Which of 15 crystals of space group R3m has a minimum direct gap of 1.59 eV (tolerance 0.10 eV)? Candidates are evaluated sequentially with PBE in ABINIT.

For each candidate, the formation energy is available from earlier calculations and is given in the table below.

```
candidate  formation energy (eV/atom)
MgGeSeS                         -0.73
Ga3InP4                         -0.35
Mg2AsI                          -0.66
ScBN2                           -0.66
MgCdSeS                         -0.89
MgHgTeSe                        -0.62
MgSnSeS                         -0.82
HfTiPb2O6                       -2.39
MgPbSeS                         -0.89
GaIn3P4                         -0.26
SiGe3                            0.02
Mg4CdSe5                        -1.13
GaCuS2                          -0.41
Al5As3P2                        -0.54
Al4Sb2AsP                       -0.31
```

For crystals of space group R3m, a smaller minimum direct gap is mostly found together with a higher formation energy, according to earlier results. Candidates are chosen accordingly.

The search starts with MgGeSeS: 1.16 eV. The result is too low. Next is a crystal with a lower formation energy: MgCdSeS, with -0.89 eV/atom. It gives 1.12 eV. The result for MgCdSeS moved away from the target, contrary to the rule of thumb, indicating that formation energy is not the only factor. To bring the result up, Mg4CdSe5 is calculated next, with a lower formation energy of -1.13 eV/atom. It gives 1.63 eV. The crystal therefore matches the target of 1.59 eV within tolerance, after three runs.